This search looks for the biaxial strain in the (001) plane that gives HfMoO5 (Pm) an in-plane stress of 3.497 GPa, with a tolerance of 0.400 GPa. All runs use PET-OMat-S+D3(BJ) in UPET 0.3.1. Runs are available only at -1.5, -0.75, +0.75 and +1.5 %.

At -1.5 %, the first result is -4.013 GPa. So far the value was too low. The next setting, +0.75 %, lies on the side indicated by the fact that more stretching needs more tensile stress. Its result was 1.900 GPa. A linear estimate points to roughly +1.36 %, so the next run is at the nearest setting, +1.5 %. It gives 3.759 GPa. The value is close enough to the target, so no further run is needed. The search took three runs.

Below, each run appears in the order in which it was made.

```
strain (%)  in-plane stress (GPa)
-1.5                       -4.013
0.75                        1.900
1.5                         3.759
```